Which strain along [001] under uniaxial stress brings the minimum direct gap of LaAlO3 (I4/mcm) to 3.468 eV within 0.010 eV? Runs with PBEsol in FLEUR answer this. Before the calculations, the structures were relaxed with PBE. The available settings are 0, +1, +2 and +3 %. No other settings can be run.

We start at 0 %. The result is 3.566 eV. The first run used an end setting and gave a value that was too high. Only settings on one side remain. The next is +1 %, which gives 3.469 eV. That is close enough to 3.468 eV. The search stops after two runs.